I sought the biaxial strain in the (0001) plane at which the volume per atom of ZnHgSeS (P3m1) reaches 24.65 Å³ within 0.04 Å³, using PET-MAD-S 1.6 calculations in UPET 0.3.1. Calculations can be carried out only at the following settings: -0.8, 0, +0.8 and +1.6 %.

The first run, at +1.6 %, gave 24.89 Å³.
It is known that stretching a crystal usually gives it more volume. As my value so far was too high, I moved to 0 %, where the calculation gave 24.39 Å³.
A linear estimate from the last two runs places the target near +0.83 %. I therefore ran at +0.8 %, the closest setting available, and obtained 24.64 Å³.
With this value inside the tolerance, I stopped the search after three runs in total.